The goal was to identify which of 11 films that contain nitrogen has an ionisation energy of 3.8 eV to within 0.1 eV. For this purpose, the ionisation energy was calculated with PBE in VASP 6.6.1, one candidate after another. Prior to these calculations, the crystal structures were relaxed with PBEsol. For each candidate, the band gap obtained in earlier calculations is given in the table below.

| candidate | crystal structure | film | band gap (eV) |
|---|---|---|---|
| Sc2AlN3(001) | Immm | 18.3 Å | 0.644 |
| ScAlN2(010) | C2/m | 7.6 Å | 0.703 |
| YScN2(110) | P4/mmm | 4.7 Å | 0.352 |
| SrSiN2(010) | P2_1/c | 10.9 Å | 2.080 |
| In2PN(11-20) | R3m | 7.6 Å | 0.624 |
| Y3AlN4(11-20) | R-3m | 8.3 Å | 0.545 |
| ScAlGaN3(110) | I4mm | 4.3 Å | 1.270 |
| GaAlN2(11-20) | – | 8 Å, Ga at the surface | 2.159 |
| Ti2InN3(10-10) | P-3m1 | 5.3 Å | 0.876 |
| Y4InN5(010) | Immm | 9.7 Å | 0.805 |
| GaInN2(11-20) | P3m1 | 10.1 Å | 0.766 |

The choice of candidates was guided by earlier results for films that contain nitrogen, in which a larger band gap mostly goes together with a higher ionisation energy.

The search started with Y3AlN4(11-20), whose ionisation energy comes out as 2.9 eV.

The value falls short of the target, and we therefore selected Ti2InN3(10-10), whose band gap of 0.876 eV is larger. Its calculation gives 5.4 eV.

A straight line through the last two results puts the target at a band gap of about 0.664 eV. Of those left, Sc2AlN3(001) comes nearest (0.644 eV), and it gives 3.3 eV.

Going by a linear estimate through the last two results, the target lies at a band gap near 0.699 eV. Among the remaining crystals, ScAlN2(010) is closest with 0.703 eV, and it gives 3.8 eV.

This candidate is accordingly the crystal in question, which brought the search to an end.